**Searching films with (10-10) faces for a target ionisation energy**

We search 10 films with (10-10) faces for an ionisation energy of 5.82 eV, with a tolerance of 0.07 eV. Candidates are calculated one by one using PW91 in VASP. These calculations start from structures relaxed with PBEsol. Previous calculations provide the band gap of each candidate. The table lists them.

| candidate | crystal structure | film | band gap (eV) |
|---|---|---|---|
| ZnO(10-10) | wurtzite | 8.4 Å | 1.059 |
| BeO(10-10) | wurtzite | 18.7 Å | 5.750 |
| SiC(10-10) | P6_3mc | 10.7 Å, H-capped | 2.599 |
| CdPb2SeS2(10-10) | P-3m1 | 14.2 Å | 0.817 |
| LiGaS2(10-10) | P-3m1 | 18.3 Å | 1.363 |
| Al2S3(10-10) | R-3c | 7.0 Å | 2.226 |
| Al2Ga3InSb6(10-10) | P31m | 19.7 Å | 0.606 |
| Si(10-10) | P6_3/mmc | 9.9 Å, H-capped | 0.818 |
| Al6SbAs3P2(10-10) | P31m | 6.0 Å | 0.884 |
| NaS(10-10) | P-62m | 17.6 Å | 0.325 |

For films with (10-10) faces, earlier results link a larger band gap to a higher ionisation energy in most cases. The choice of candidates follows this rule.

We start with Al2S3(10-10) and obtain an ionisation energy of 6.28 eV.

The result exceeds the target. We pick a crystal with a smaller band gap, LiGaS2(10-10) at 1.363 eV, and obtain 6.32 eV.

With LiGaS2(10-10) the result got worse, contrary to the rule of thumb. This shows that the band gap is only a rough guide. We continue. We need a lower value and therefore a smaller band gap. The next candidate, Al2Ga3InSb6(10-10) (0.606 eV), yields 4.61 eV.

The last two results, joined by a straight line, point to a band gap near 1.142 eV. Running ZnO(10-10), whose band gap of 1.059 eV is the nearest among those left, gives 5.83 eV.

This crystal is the one that was looked for, and the search ends.